## NbO2 (I4_1/a): pressure required for a specified lattice parameter a

The task is to find the pressure at which the lattice parameter a of NbO2 (I4_1/a) reaches 13.6808 Å, within 0.0060 Å. Each run is an HSE06 calculation in the unnamed plane-wave code. The set of permitted settings is limited to 0, 1.5, 3 and 6 GPa.

The first run, at 0 GPa, gives 13.7079 Å. It is known that pressure usually shortens the lattice parameters. As the value so far is too high, 3 GPa is the appropriate next setting. It yields 13.6494 Å. A straight line through the last two runs reaches the target at about 1.4 GPa. The nearest available setting is 1.5 GPa, which gives 13.6782 Å. The result matches the target 13.6808 Å within the tolerance, so no further runs are needed.

The following table records every run in the sequence in which it was carried out.

| pressure (GPa) | a (Å) |
|---|---|
| 0 | 13.7079 |
| 3 | 13.6494 |
| 1.5 | 13.6782 |